Which of 12 crystals that contain carbon reaches an effective electron mass of 0.500 mₑ, to within 0.030 mₑ? Candidates are calculated in turn with rev-vdW-DF2 in CP2K. For each candidate, the band gap is known from earlier calculations and appears in the following table.

| candidate | structure | band gap (eV) |
|---|---|---|
| HfTiC2 | R3m | 0.31 |
| CaCd2C3N6 | C2/m | 2.49 |
| SiSnC2 | P-3m1 | 0.69 |
| CO2 | P4_12_12 | 6.54 |
| SrCN2 | R-3m | 2.96 |
| SiSnC2 | P-6m2 | 0.48 |
| SiC | wurtzite | 2.38 |
| Ca2CdC3N6 | C2/m | 2.81 |
| AuCSN | R3m | 0.92 |
| LiCSN | R3m | 4.21 |
| SrAs2C | R-3m | 0.70 |
| HfSiC2 | P3m1 | 1.11 |

The choice is guided by earlier results for crystals that contain carbon: in these, a larger band gap mostly comes with a larger effective electron mass.

First, HfSiC2 is calculated, giving an effective electron mass of 0.769 mₑ. A value that is too high calls for a smaller band gap, so HfTiC2, whose band gap is 0.31 eV, is calculated next, giving 0.528 mₑ. This is the crystal sought, and the search ends.